The aim was a density of 3.24 g/cm³ for Si2C3 (I-4m2), within 0.01 g/cm³, by adjusting the strain along [001] under uniaxial stress. All runs were Tersoff calculations in LAMMPS. We can run at -2.4, -1.2, 0, +1.2 and +2.4 %, but not at anything in between or beyond those.

I started at +2.4 %, which gave 3.17 g/cm³. So far the value had come out too low. As stretching a crystal usually lowers its density, the sensible next step was +1.2 %, and that run gave 3.20 g/cm³. Drawing a straight line through the last two results gives about -0.4 % for the target. The closest setting I could use was 0 %, and there the result was 3.24 g/cm³. That falls within the tolerance, so no further runs were needed.